Calculations with r2SCAN in GPAW 26.7.0 were run on one candidate at a time to find which of 15 crystals that contain cadmium had a formation energy of −1.010 eV/atom, within 0.060 eV/atom. For each candidate, the mean atomic mass was known beforehand:

| candidate | structure | mean atomic mass (u) |
|---|---|---|
| Zn3CdTe4 | Pm-3m | 102 |
| GaInCdTe4 | P222 | 115 |
| Ga2CdSe4 | I-4 | 81 |
| GaCd2AgS4 | Pmn2_1 | 66 |
| MnCdSe2 | Cm | 81 |
| Cd2Ge2Te2SeS | Pmm2 | 92 |
| CdCu2GeTe4 | P1 | 103 |
| Cd2Hg2Te2SeS | Pmm2 | 124 |
| CaCdSn2O6 | R3 | 49 |
| Cd4CI4 | I4/mmm | 108 |
| Mg2ZnCd3S6 | P2/m | 54 |
| CdSn2Te2Se | P3m1 | 114 |
| Zn3CdTe2S2 | Cmm2 | 78 |
| ZnCd2HgTe4 | Pm | 125 |
| MgCd3O4 | Cmc2_1 | 53 |

Earlier results for crystals that contain cadmium showed that those with a higher mean atomic mass mostly had a higher formation energy. This guided the choice of candidates.

MnCdSe2 was calculated first and gave −0.835 eV/atom. The result was above the target, so the next candidate had a lower mean atomic mass. This was Zn3CdTe2S2 (78 u), which gave −0.694 eV/atom. With Zn3CdTe2S2, the value went the wrong way despite the rule of thumb, so mean atomic mass was not the only factor. The search was continued. Since the last result exceeded the target, GaCd2AgS4 was tried next, as its mean atomic mass of 66 u was lower. It gave −0.734 eV/atom. Being too high, the value called for a crystal with a lower mean atomic mass. MgCd3O4, at 53 u, was chosen and gave −1.576 eV/atom. A straight line through the last two results gave about 62 u for the mean atomic mass at the target. The candidate left closest to this was Mg2ZnCd3S6, at 54 u, and it gave −1.013 eV/atom. The tolerance was met with this crystal, and the search ended.